At which biaxial strain in the (0001) plane does the band gap of AlGa3O6 (R3) reach 2.64 eV, within 0.03 eV? This is answered with PBE calculations in VASP. Calculations can be carried out only at the following settings: -1, 0, +1 and +2 %.

The search starts at 0 %, which gives 3.00 eV. This is too high, and one run does not show which way to go, so a second run is made at -1 %. It gives 3.14 eV. Using a straight line through the last two runs, the estimate is about +2.6 %. The nearest setting, +2 %, yields 2.64 eV. That result lies within the tolerance, so the search stops here after three runs.